This memo describes a search for the biaxial strain in the (001) plane at which GaIn2As2P (Cm) has a volume per atom of 25.6 Å³, with a tolerance of 0.1 Å³. The calculations use PBEsol in VASP. Only the following settings can be evaluated: -2, -1, 0, +1 and +2 %.

The search begins at −1 %, which gives 25.0 Å³. With the result too low, the next setting is chosen on the side indicated by physics: stretching a crystal usually gives it more volume. The run at 0 % returns 25.3 Å³. From a straight line through the previous two points, the target should be reached at roughly +1.0 %. The next run, at +1 %, gives 25.6 Å³. The search ends at +1 %, where the value is 25.6 Å³, within the tolerance of the target.